Screening crystals of space group R3m for a given band gap

Here we search 10 crystals of space group R3m for a band gap of 1.215 eV, allowing 0.100 eV. The calculations use r2SCAN+D3(BJ)-ATM in the unnamed plane-wave code and treat one candidate at a time. For reference, we list the volume per atom of each candidate. These values come from earlier calculations.

<table>
<tr><th>candidate</th><th>volume per atom (Å³)</th></tr>
<tr><td>CsKNb2O6</td><td>14.0</td></tr>
<tr><td>Mg3CdSiSnO8</td><td>11.0</td></tr>
<tr><td>Hg5Te4Se</td><td>33.8</td></tr>
<tr><td>YSc2In2N5</td><td>12.4</td></tr>
<tr><td>Zn5Te4Se</td><td>27.0</td></tr>
<tr><td>Ga4In4Bi3SbAs4</td><td>29.4</td></tr>
<tr><td>Ga4In4BiSb3As4</td><td>28.7</td></tr>
<tr><td>Cd5Te4Se</td><td>33.4</td></tr>
<tr><td>KNaNb2O6</td><td>12.6</td></tr>
<tr><td>ZnGaAsS</td><td>21.0</td></tr>
</table>

To choose among the candidates, we use a trend seen in earlier results for crystals of space group R3m: those with a larger volume per atom mostly show a smaller band gap.

The calculation for YSc2In2N5 comes first and gives 1.592 eV. This is too high, so we turn to a crystal with a larger volume per atom: CsKNb2O6, whose volume per atom is 14.0 Å³. It gives 3.172 eV. Against our rule of thumb, CsKNb2O6 takes us away from the target. Other factors besides the volume per atom must matter, and we proceed with the search. Since the value is too high, the next candidate should have a larger volume per atom. We take Ga4In4Bi3SbAs4, with 29.4 Å³, which gives 0.000 eV. The last two results give a linear estimate. The target should lie at a volume per atom of about 23.5 Å³. Among those left, ZnGaAsS is closest at 21.0 Å³. It yields 1.545 eV. The result is above the target. We therefore choose a candidate with a larger volume per atom, namely Zn5Te4Se at 27.0 Å³, and obtain 1.205 eV. Since this falls within the tolerance, this crystal is the answer, found after five runs.